I search for the pressure that gives Si2Ge2Sn (R3m) a lattice parameter c of 49.9328 Å, within 0.0400 Å. The runs use GFN1-xTB in tblite 0.8.0. The available runs cover 0, 1, 2 and 4 GPa, with nothing in between.

I start at 0 GPa and get 50.1594 Å.

At this point the result is too high, and pressure usually shortens the lattice parameters. That points to 1 GPa, and the run there gives 49.9448 Å. It falls within the tolerance, which ends the search after two runs.